## A wanted formation energy among crystals of four elements

Target: a formation energy of -0.7672 eV/atom, tolerance 0.0700 eV/atom, among 15 crystals of four elements. The calculations use PBEsol in the unnamed code and treat one candidate at a time. Each candidate already has a calculated mean nearest-neighbour distance. The values are these:

| candidate | structure | mean nearest-neighbour distance (Å) |
|---|---|---|
| ZrHf3W2N6 | R3 | 2.22 |
| ZrHfTi2N4 | Cmmm | 2.19 |
| Sc2Ga4FeGe2 | I4/mmm | 2.54 |
| CoCu4Ag2Rh | P4/nmm | 2.58 |
| CaZnCd2O4 | P3m1 | 2.10 |
| Sr2FeRuO6 | P4/mmm | 2.06 |
| NiPdSiGe | P2_1/m | 2.36 |
| Y3Sc2InN6 | P3m1 | 2.33 |
| TaNb2Co7Mo3 | R3m | 2.47 |
| Zn4TeSe2S | Cm | 2.40 |
| Ni4Ir4Si5Ge3 | Pm | 2.35 |
| Cs2CuBiCl6 | Fm-3m | 2.73 |
| Ca2GaAgTe4 | I-42m | 2.75 |
| Li8Ag4Bi3Sb | P-43m | 2.86 |
| Sr2HfGeO6 | Fm-3m | 2.09 |

For crystals of four elements, earlier results link a larger mean nearest-neighbour distance to a higher formation energy in most cases. The search uses this to pick candidates.

The first candidate is Li8Ag4Bi3Sb, with a formation energy of -0.3991 eV/atom.

That is too high, so the next candidate has a smaller mean nearest-neighbour distance: Ca2GaAgTe4, at 2.75 Å. It gives -0.7252 eV/atom.

This crystal is the one the search looks for, and the search ends after two runs.